### Finding the biaxial strain in the (001) plane at which LaRh2As2 (P4/nmm) reaches a target density of states near the Fermi level

We want a density of states near the Fermi level of 0.69 states/eV per atom for LaRh2As2 (P4/nmm), within 0.01 states/eV per atom. The setting to change is the biaxial strain in the (001) plane. All runs are LAK calculations in VASP. Before these calculations, all structures had been relaxed with r2SCAN. The choice is limited to -1.5, -0.75, 0, +0.75 and +1.5 %. A run at a setting in between is not possible.

We start at 0 %. The result is 0.61 states/eV per atom. We are below the target. To find the direction, we also run at +0.75 %. This gives 0.65 states/eV per atom. A straight line through the last two runs reaches the target at about +1.50 %. The nearest available setting is +1.5 %. It gives 0.69 states/eV per atom. That is within the tolerance, so the search stops here.

All runs described above are listed here in order.

| strain (%) | DOS within 0.2 eV of the Fermi level (states/eV per atom) |
|---|---|
| 0 | 0.61 |
| 0.75 | 0.65 |
| 1.5 | 0.69 |